**Finding the pressure that gives SrCaTiSnO6 (Pmmm) the wanted change in volume per atom**

At what pressure does SrCaTiSnO6 (Pmmm) reach a change in volume per atom of -2.7 %, within 0.2 %? To find out, I run calculations with PET-OMAD-S+D3(BJ) in UPET. The setup allows runs at 2.5, 5, 7.5 and 10 GPa, with no settings in between or beyond these.

The first run, at 7.5 GPa, gives -3.8 %. That is too low. With one run it is not yet clear which way to go, so a second run is made at 5 GPa. It gives -2.7 %. The target of -2.7 % is now met within the tolerance, so the search ends after two runs.